Target: a uniaxial stress of 1.3 GPa for Al3Ga3Au2Ir2 (Pm), within 0.3 GPa. Setting varied: strain along [001] under uniaxial stress. Method: LDA in VASP 6.6.1. Keep in mind that the calculations are available at -1.6, -0.8, +0.8 and +1.6 % and at no other settings.

At +1.6 %, the result is 2.5 GPa. The current value is too high, and more stretching needs more tensile stress. This points to -0.8 % as the next setting. The run gives -1.4 GPa. A linear estimate from the last two runs puts the target near +0.86 %. We run at +0.8 %, the closest available setting, and get 1.3 GPa. That result is close enough to the target, and the search ends.